Selecting a crystal by its substitution energy from among chlorine-doped crystals

Which of the 8 chlorine-doped crystals reaches a substitution energy of -0.4 eV, within 0.1 eV? The candidates are calculated in turn with r2SCAN+rVV10, using the unnamed plane-wave code.

For each candidate, the distance to the site's neighbours has already been calculated. These values are collected in the following table.

```json
[
  {"candidate": "PbO2", "crystal structure": "Pa-3", "defect": "Cl-doped, cell of 24 atoms", "mean distance to neighbours (Å)": 2.60},
  {"candidate": "Pt2Sn3S10", "crystal structure": "C2/m", "defect": "Cl-doped, cell of 45 atoms", "mean distance to neighbours (Å)": 2.74},
  {"candidate": "Pb3SeS2", "crystal structure": "I4/mmm", "defect": "Cl-doped, cell of 30 atoms", "mean distance to neighbours (Å)": 3.10},
  {"candidate": "ZnHgS2", "crystal structure": "P3m1", "defect": "Cl-doped, cell of 36 atoms", "mean distance to neighbours (Å)": 2.77},
  {"candidate": "SrHBr", "crystal structure": "P4/nmm", "defect": "Cl-doped, cell of 48 atoms", "mean distance to neighbours (Å)": 3.19},
  {"candidate": "GeBi4Te7", "crystal structure": "P-3m1", "defect": "Cl-doped, cell of 36 atoms", "mean distance to neighbours (Å)": 3.00},
  {"candidate": "MoSeS", "crystal structure": "P-6m2", "defect": "Cl-doped, cell of 24 atoms", "mean distance to neighbours (Å)": 2.49},
  {"candidate": "WMo3Te7Se", "crystal structure": "P3m1", "defect": "Cl-doped, cell of 48 atoms", "mean distance to neighbours (Å)": 2.50}
]
```

Earlier results for chlorine-doped crystals show that those with a larger distance to the site's neighbours mostly have a lower substitution energy. This guides the choice of the next candidate.

We begin with Cl-doped MoSeS, which gives 0.5 eV.

Since the value lies above the target, Cl-doped GeBi4Te7 follows, with its larger distance to the site's neighbours of 3.00 Å. It yields -0.4 eV.

The result falls within the tolerance, and the search among the crystals stops here after two runs.